## A crystal with a set ionisation energy, sought among films with (001) faces

The task is to find, among 11 films with (001) faces, a crystal whose ionisation energy is 4.0 eV, with a tolerance of 0.1 eV. Each candidate is calculated in turn using PBE in VASP. The calculations use structures that had previously been relaxed with PBEsol. Each candidate's band gap, known from earlier work of this kind, is given in the table that follows.

| candidate | crystal structure | film | band gap (eV) |
|---|---|---|---|
| ScNbO4(001) | P2/c | 5.1 Å | 2.863 |
| Mg2ZnO3(001) | I4/mmm | 12.7 Å | 2.197 |
| Ca3In2As4(001) | Pnnm | 8.7 Å | 0.438 |
| MgTi2O5(001) | Cmcm | 5.0 Å | 2.783 |
| InSb(001) | Pa-3 | 7.9 Å | 0.504 |
| SnSO(001) | P2_13 | 5.7 Å | 0.584 |
| SnTe(001) | rock salt | 15.7 Å | 0.248 |
| Al2Ge2O7(001) | C2/c | 13.7 Å | 3.443 |
| HfSO(001) | P2_13 | 5.6 Å | 2.643 |
| CsI(001) | rock salt | 15.3 Å | 3.975 |
| La2O3(001) | P-3m1 | 18.1 Å | 3.993 |

Earlier results for films with (001) faces show that those with a larger band gap mostly have a higher ionisation energy. This guides the choice of the next candidate.

We start with HfSO(001). Its ionisation energy is 5.7 eV. That is too high, so the next candidate is a crystal with a smaller band gap: SnSO(001), whose band gap is 0.584 eV. It gives 6.0 eV. Here the rule of thumb fails, as SnSO(001) is further from the target. Since band gap is not all that counts, we proceed with the search. Since the value exceeds the target, the next candidate should have a smaller band gap. This is SnTe(001), at 0.248 eV, which yields 4.0 eV. The result fits the target, so this is the crystal in question. In all, three runs were made.